Dependence of the mean nearest-neighbour distance of Sr2MnO3 (C2/c) on biaxial strain in the (001) plane

The target is a mean nearest-neighbour distance of 2.1512 Å for Sr2MnO3 (C2/c), to within 0.0020 Å. The setting varied is biaxial strain in the (001) plane, and each run uses r2SCAN in VASP. The data cover the settings -2, -1, 0, +1 and +2 % and no others.

Starting at +2 % yields 2.1746 Å. The value so far is too high. Since stretching a crystal usually moves its atoms apart, the next setting is 0 %, on the side this points to. It gives 2.1585 Å. A straight line through the last two runs reaches the target at about -0.9 %. The nearest available setting is -1 %, which gives 2.1507 Å. Here the result is close enough to 2.1512 Å to fall within the tolerance, which ends the search.